The task is to find the biaxial strain in the (001) plane at which Mo5Si3 (I4/mcm) has a density of 8.016 g/cm³, within 0.008 g/cm³. I use PBE in GPAW for the calculations. Keep in mind that the calculations cover just -0.5, 0, +0.5 and +1 %. Values in between were not computed.

I start at 0 % and get 8.122 g/cm³. The value so far is too high. Since stretching a crystal usually lowers its density, I know which side to search on, and I try +0.5 % next. It gives 8.070 g/cm³. A straight line through the last two runs reaches the target at about +1.02 %. The nearest setting available is +1 %, and it gives 8.018 g/cm³. This is within the tolerance of the target, so I stop here after three runs.